The pressure at which CaC2 (I4/mmm) reaches a target lattice parameter c

This section records a search for the pressure that brings the lattice parameter c of CaC2 (I4/mmm) to 6.33 Å, with a tolerance of 0.01 Å. All runs use PBEsol in Quantum ESPRESSO. Calculations are available only at the following settings: 0, 5, 10, 15 and 20 GPa.

At 5 GPa, the first run yields 6.25 Å. It is known that pressure usually shortens the lattice parameters. With the current value too low, the next run therefore uses 0 GPa and returns 6.34 Å. The result agrees with the target of 6.33 Å within the tolerance, so the search stops here. By interpolation, the value would be exactly 6.33 Å at about 0.56 GPa.